This memo tracks a search: for AlGa2InSb4 (Pm), what share of Sb replaced by Te brings the lattice parameter c to 8.9140 Å within 0.0030 Å? Each run uses SevenNet-l3i5 in SevenNet 0.13.0. For this study, runs are limited to 0, 6.25, 12.5 and 25 %, with nothing in between.

We start at 25 % and get 8.9736 Å. Too high at the very first setting, which was already at the edge of the range. So the search can only continue on one side, and 12.5 % is the next stop. It returns 8.9245 Å. The last step went the right way but not far enough, so we go further, to 6.25 %. It gives 8.9147 Å. That result is within the tolerance, which wraps up the search after three runs.